Target: a density of 7.216 g/cm³ for NbC (rock salt), within 0.010 g/cm³. Setting: biaxial strain in the (001) plane. Method: MEAM in LAMMPS. Calculations are available only at 0, +0.75, +1.5 and +2.25 %.

At 0 %, the result is 7.350 g/cm³. Because stretching a crystal usually lowers its density, a result that is too high points to +0.75 %. That setting gives 7.286 g/cm³. The last two runs suggest, by a straight line, about +1.57 %. The closest setting we can use is +1.5 %. It yields 7.223 g/cm³. The tolerance is met, and the search ends here.

The table below lists all runs in the order in which they were made.

<table>
<tr><th>strain (%)</th><th>density (g/cm³)</th></tr>
<tr><td>0</td><td>7.350</td></tr>
<tr><td>0.75</td><td>7.286</td></tr>
<tr><td>1.5</td><td>7.223</td></tr>
</table>